Calculations with WC in FLEUR are used to establish the strain along [100] under uniaxial stress that gives TiAlCoPt (Pmmm) a density of states near the Fermi level of 0.928 states/eV per atom, to within 0.010 states/eV per atom. Prior to these calculations, all structures were relaxed using PBEsol. Calculations are available only at the settings -2, -1, 0, +1 and +2 %.

Starting at -2 %, the calculation yields 0.989 states/eV per atom. At the outermost setting used in the first run, the value came out too high, which leaves only the settings on one side. Of these, 0 % is taken next and gives 0.866 states/eV per atom.

From a straight line through the two latest points, the target is expected at about -1.0 %. A run at -1 %, the nearest possible setting, gives 0.930 states/eV per atom. Agreement with the target within the tolerance is reached, and the search is closed, three runs having been made.